The question is which of 10 crystals of four elements has an effective hole mass of 0.590 mₑ, within 0.060 mₑ. The effective hole mass is calculated with AM05 in VASP, one candidate at a time. The structures used here come from an earlier relaxation with r2SCAN. Each candidate has a known band gap from previous calculations. The table shows these values.

| candidate | structure | band gap (eV) |
|---|---|---|
| Al3CuP2Se2 | P-4m2 | 0.9 |
| AlCdNO | Pmc2_1 | 0.8 |
| MgAg2SnS4 | I-42m | 0.6 |
| Ti2SnPb3O9 | Cm | 2.3 |
| ZrSnPb2O6 | P4mm | 2.3 |
| CsLuBr2Cl2 | R3m | 4.2 |
| CaAlNO | Pmc2_1 | 1.9 |
| Rb2KAsF6 | Fm-3m | 4.6 |
| Cd8Te6SeS | Pmm2 | 0.5 |
| Ba2ZrSnO6 | P4/mmm | 2.3 |

Among crystals of four elements, a larger band gap usually goes with a larger effective hole mass. The search uses this to pick the next candidate.

The search starts with CaAlNO. The result is 1.198 mₑ. The result is above the target. The next candidate should have a smaller band gap. That is Cd8Te6SeS, at 0.5 eV, which gives 0.145 mₑ. A linear estimate from the last two results points to a band gap near 1.1 eV. The closest remaining candidate is Al3CuP2Se2 (0.9 eV). Its result is 0.549 mₑ. The result is within the tolerance of the target. This crystal is the answer, found after three runs.